The aim is to find, among 10 crystals of space group R3m, one with a band gap of 2.11 eV (tolerance 0.07 eV). Each candidate is calculated in turn with PBEsol in the unnamed plane-wave code.

Below are the shortest interatomic distances of the candidates, as found in earlier calculations.

```
candidate,shortest distance (Å)
CrAgS2,2.35
GeTe,2.83
InGaZnO4,1.91
MgInGaO4,1.93
ZnS,2.32
AlZnInO4,1.88
BaTiO3,1.88
Be3N2,1.65
Zn3InGaO6,1.90
CsGeCl3,2.42
```

Among crystals of space group R3m, a larger shortest interatomic distance has mostly gone with a smaller band gap in earlier results. The choice follows this.

The first candidate is BaTiO3, with a band gap of 2.32 eV.

Since the value is too high, we pick MgInGaO4 with its larger shortest interatomic distance (1.93 Å) and obtain 2.07 eV.

That is within tolerance. This crystal is the one looked for, and the search ends.